**Finding a crystal with a set formation energy among crystals that contain mercury**

Question: which of 12 crystals that contain mercury reaches a formation energy of −0.3239 eV/atom, within 0.0300 eV/atom? I compute candidates one by one using PBEsol in SIESTA 5.4.2.

I start from the volumes per atom of the candidates, which earlier calculations provide:

| candidate | structure | volume per atom (Å³) |
|---|---|---|
| MgHg3Te3Se | P4/mmm | 25.95 |
| Zn3Cd6HgTe8Se2 | C2 | 30.74 |
| ZnHg4Te4Se | I-4 | 31.31 |
| Zn2Hg2SnS5 | Imm2 | 23.44 |
| Mg2Cd2HgTe5 | R3m | 33.65 |
| MgHg3O4 | P-4m2 | 15.87 |
| Zn3Hg3Se2S4 | P3m1 | 23.92 |
| HgSO4 | F-43m | 25.13 |
| Ba2CuHgO4 | P4/mmm | 17.63 |
| InHgH2O2 | C2 | 12.44 |
| Hg6SeS5 | P3m1 | 26.25 |
| HgPb2SeS2 | P-3m1 | 24.95 |

For crystals that contain mercury, earlier results show volume per atom and formation energy mostly rising together: a larger volume per atom usually means a higher formation energy. I pick candidates accordingly. The search begins with ZnHg4Te4Se, with a formation energy of −0.1934 eV/atom. That is too high, so I turn to a crystal with a smaller volume per atom: Zn3Cd6HgTe8Se2, at 30.74 Å³. It gives −0.2843 eV/atom. The result is above the target. Next is Hg6SeS5, whose volume per atom is smaller at 26.25 Å³. It gives −0.3033 eV/atom. This crystal fits the requirement. Search complete.